We sought which of 16 films with (001) faces has an ionisation energy of 4.5 eV, within 0.2 eV, calculating the ionisation energy one candidate at a time with PBE+D3(BJ) in VASP. Structural relaxation preceded these calculations and was done with PBE. The band gap of each candidate is known from earlier calculations and is listed in the following table.

<table>
<tr><th>candidate</th><th>crystal structure</th><th>film</th><th>band gap (eV)</th></tr>
<tr><td>CdSb(001)</td><td>Pbca</td><td>13.1 Å</td><td>0.44</td></tr>
<tr><td>GeSnO4(001)</td><td>P2/c</td><td>5.1 Å</td><td>2.65</td></tr>
<tr><td>LiAlO2(001)</td><td>P4_12_12</td><td>9.4 Å</td><td>3.81</td></tr>
<tr><td>MgSiO3(001)</td><td>C2/m</td><td>11.1 Å</td><td>2.55</td></tr>
<tr><td>LiInO2(001)</td><td>I4_1/amd</td><td>4.8 Å</td><td>0.63</td></tr>
<tr><td>CsGaS2(001)</td><td>C2/c</td><td>8.3 Å</td><td>2.58</td></tr>
<tr><td>SiGeO4(001)</td><td>P2_1</td><td>21.4 Å</td><td>2.54</td></tr>
<tr><td>CdAs(001)</td><td>Pbca</td><td>12.2 Å</td><td>0.37</td></tr>
<tr><td>SrCaGe(001)</td><td>Pnma</td><td>18.4 Å</td><td>0.15</td></tr>
<tr><td>AlInO3(001)</td><td>C2/m</td><td>17.6 Å</td><td>0.96</td></tr>
<tr><td>ZnO(001)</td><td>rock salt</td><td>10.8 Å</td><td>0.66</td></tr>
<tr><td>KF(001)</td><td>rock salt</td><td>8.1 Å</td><td>5.12</td></tr>
<tr><td>SiO2(001)</td><td>rutile</td><td>12.1 Å</td><td>2.42</td></tr>
<tr><td>CsI3(001)</td><td>Pnma</td><td>15.7 Å</td><td>1.94</td></tr>
<tr><td>BaMgAg2O4(001)</td><td>–</td><td>9 Å, Mg at the surface</td><td>0.55</td></tr>
<tr><td>BaAgO2(001)</td><td>–</td><td>9 Å, Ba at the surface</td><td>0.87</td></tr>
</table>

In earlier results for films with (001) faces, crystals with a larger band gap mostly had a higher ionisation energy as well, which guides the selection here. A first calculation for CsGaS2(001) gives 5.2 eV. With the result above the target, we turned to CsI3(001), whose band gap of 1.94 eV is smaller, and found 6.1 eV. The result for CsI3(001) runs counter to the rule of thumb and lies further from the target, so the band gap does not settle the matter by itself. Being too high, this led us to a candidate with a smaller band gap, namely CdAs(001) (0.37 eV), for which the calculation gives 4.5 eV. Since this lies within the tolerance, this crystal is the one that was looked for, and three runs were needed in all.